The aim is to find, among 9 crystals that contain germanium, one with a volume per atom of 24.15 Å³ (tolerance 0.50 Å³). Each candidate is calculated in turn with MACE-MPA-0 in MACE 0.3.16.

Listed below is the mean atomic mass of each candidate, already known:

| candidate | mean atomic mass (u) |
|---|---|
| HfSiGe2O8 (Pmmm) | 40.0 |
| Ge9Sn (Imm2) | 77.2 |
| Ge2SnTe3 (Cm) | 107.8 |
| Ni6SiGe (P4/mmm) | 56.6 |
| Mn3FeGe4 (R3) | 63.9 |
| Si3Ge3SnC (Amm2) | 54.1 |
| Pd2Pt2SiGe (P-6m2) | 117.3 |
| VCo3Ni2SiGe2 (Pm) | 57.6 |
| HfTiCo4Ge4 (Cmmm) | 75.3 |

Among crystals that contain germanium, a higher mean atomic mass has mostly gone with a larger volume per atom in earlier results. The choice follows this.

The first candidate is Ge2SnTe3, with a volume per atom of 30.36 Å³. Too high. Next is Ge9Sn, with the lower mean atomic mass of 77.2 u, giving 24.42 Å³. The target, 24.15 Å³, is met within tolerance, so the search ends with this crystal after two runs.